The target is a volume per atom of 21.85 Å³ ± 0.08 Å³ for MgRuSn4 (I4/mcm). The required biaxial strain in the (001) plane is found from PBE runs in the unnamed code. The accessible settings are restricted to -2.4, -1.2, 0, +1.2 and +2.4 %.

The first run, at 0 %, gives 22.26 Å³.

With the value too high, the next step follows from physics: stretching a crystal usually gives it more volume. Hence -1.2 %, giving 21.89 Å³. With this result within tolerance, the search for 21.85 Å³ ends.